To find which of 11 crystals that contain germanium reaches a mean nearest-neighbour distance of 2.01 Å within 0.04 Å, we ran PBEsol calculations in GPAW 26.7.0, one candidate at a time. For each candidate, the mean atomic mass was known beforehand:

\begin{tabular}{lrr}
\hline
candidate & structure & mean atomic mass (u) \\
\hline
V6GePb & P-6m2 & 73.2 \\
Ni3Pt3SiGe2 & Pm & 103.9 \\
VPt4Ge & P-6m2 & 150.6 \\
Si3GeO8 & P1 & 23.7 \\
Sr2Ge & Pnma & 82.6 \\
Zr3GeO8 & I-42m & 39.5 \\
Ge7Sn3C2 & Cm & 74.0 \\
Au2GePbSe4 & I-4 & 123.7 \\
Si5GeC2 & I-42m & 29.6 \\
TiGeO4 & P321 & 30.7 \\
Ge3Sb4 & I-43d & 100.7 \\
\hline
\end{tabular}

The choice followed earlier results for crystals that contain germanium, in which a higher mean atomic mass was mostly accompanied by a larger mean nearest-neighbour distance.

We started with TiGeO4, which gave 1.78 Å. Too low. The next candidate, V6GePb, had a higher mean atomic mass of 73.2 u and came out at 2.60 Å. From a linear estimate through the last two results, the target lay near a mean atomic mass of 42.6 u. Of the candidates left, Zr3GeO8 came closest with 39.5 u. It gave 1.95 Å. After three runs, the search was stopped. The earlier results and the search rule pointed to a mean atomic mass between 39.5 u and 73.2 u for a target of 2.01 Å. No untried candidate lay in that interval, and the nearest value found was 1.95 Å, for Zr3GeO8.